Exercise: which of 10 crystals of space group I4/mmm has an elastic constant C44 of 124.7 GPa, within 5.0 GPa? The elastic constant C44 is calculated with PET-OMat-S+D3(BJ) in UPET, one candidate at a time. From earlier calculations, each candidate has a known mean nearest-neighbour distance. The table gives them.

| candidate | mean nearest-neighbour distance (Å) |
|---|---|
| Mg4ZnO5 | 2.104 |
| Cs5Sr2Bi3 | 3.767 |
| Ba4Sb2O | 3.014 |
| Sc3In2N5 | 2.244 |
| Sc4InN5 | 2.224 |
| Cs5Sr2Sb3 | 3.704 |
| K5Sr2As3 | 3.333 |
| Ba4Bi2O | 3.044 |
| Ba4As2O | 2.903 |
| Y2Sc3N5 | 2.263 |

Earlier results for crystals of space group I4/mmm show that those with a larger mean nearest-neighbour distance mostly have a lower elastic constant C44. We use this to choose the next candidate.

We start with Ba4Sb2O. The result is 16.5 GPa. The result lies below the target. So we turn to Mg4ZnO5, which has a smaller mean nearest-neighbour distance of 2.104 Å. Its value is 127.5 GPa. This matches the target of 124.7 GPa, so this crystal is the answer.